Finding a crystal with a chosen band gap among crystals of space group Imm2

Which of these 11 crystals of space group Imm2 has a band gap of 2.67 eV, within 0.20 eV? We find out by running TPSS in VASP on one candidate at a time. We take the crystal structures as relaxed beforehand with PBEsol, and compute everything here on top of them. The table gives the mean atomic mass of each candidate, which we know from the start:

```
candidate    mean atomic mass (u)
Pb5Te2Se2S                 148.12
GaIn2Sb2As                 102.97
Si2Ge2SnC                   55.36
Al3CoCu3                    47.22
Mg2SiH2O5                   15.87
Mg2GeH2O5                   20.33
AlGa2In2P5                  55.09
Nb2AsP                      72.93
Si2Ge3Sn                    65.46
Mg2SnH2O5                   24.93
Hg3Pb2Te4Se                160.55
```

We lean on a trend from earlier results. In crystals of space group Imm2, the ones with a higher mean atomic mass mostly show a smaller band gap, and that tells us where to look. We try Al3CoCu3 first and find 0.00 eV. Too low. We move to a lower mean atomic mass and take Mg2GeH2O5, whose mean atomic mass is 20.33 u. It gives 4.02 eV. Fitting a straight line to the last two results, we land at a mean atomic mass of roughly 29.36 u. Among those left, Mg2SnH2O5 is closest with 24.93 u, and it gives 2.60 eV. That matches what we want, so this crystal is our answer.